The pressure required for a chosen density in ZnPbSeS (P4/mmm)

At which pressure does the density of ZnPbSeS (P4/mmm) come to 7.277 g/cm³, to within 0.030 g/cm³? We answer this question with PBE calculations in CP2K 2026.2. Only the settings 0, 2, 4 and 6 GPa may be used for runs. Intermediate values are not accessible.

The first run, at 0 GPa, gives 6.682 g/cm³.

As the value found so far is too low and pressure raises the density, the search continues with 4 GPa. The result at this setting is 7.110 g/cm³.

A straight line through the last two runs reaches the target at about 5.6 GPa. The nearest available setting is 6 GPa, which gives 7.295 g/cm³.

This value is close enough to 7.277 g/cm³, and the search is complete after three runs.

The table that follows records each of the preceding runs, listed in the order in which they were carried out.

```
pressure (GPa)  density (g/cm³)
0                         6.682
4                         7.110
6                         7.295
```